At what pressure does the lattice parameter a of ZnAlGaS4 (I-4) come to 5.3677 Å, within 0.0040 Å? This is settled by calculations with the chgnet package using CHGNet 0.3.0. Because runs can be performed only at 0, 0.5, 1 and 2 GPa, the discussion that follows is confined to these settings.

Starting at 0.5 GPa, one obtains 5.3470 Å.

The result so far was too low, and since pressure usually shortens the lattice parameters, the next run used 0 GPa, which gave 5.3674 Å.

This value is within the tolerance of the target, so no further runs were needed, and the search was complete after two runs.